In search of the right biaxial strain in the (001) plane: the volume per atom of Ge2TeS (Pm)

For Ge2TeS (Pm), I searched for the biaxial strain in the (001) plane that sets its volume per atom to 27.249 Å³, within 0.090 Å³, using PET-OMat-S in UPET. I could only run the calculations at -1.6, -0.8, 0, +0.8 and +1.6 %, so the answer has to come from those settings.

I started at 0 % and got 26.720 Å³.

So far the value was too low. It is well established that stretching a crystal usually gives it more volume, so the next setting to try was +1.6 %, and it gave 27.631 Å³.

The linear estimate from the last two runs is about +0.93 %. The nearest setting I can use is +0.8 %, which gives 27.193 Å³.

That result lies within the tolerance, so three runs were all it took.